We look for the pressure that brings the density of Bi3Sb3Se4S2 (P3m1) to 7.261 g/cm³, to within 0.030 g/cm³, with r2SCAN+D3(BJ) calculations run in VASP. You can run the calculation at 0, 1.5, 3 and 4.5 GPa, but at no other setting.

At 0 GPa, the first result is 6.781 g/cm³. So far the result is too low, and pressure raises the density. The search therefore moves to 3 GPa and obtains 7.262 g/cm³. The result is close enough to 7.261 g/cm³, and the search ends here. By interpolation, the setting for exactly 7.261 g/cm³ is about 2.99 GPa.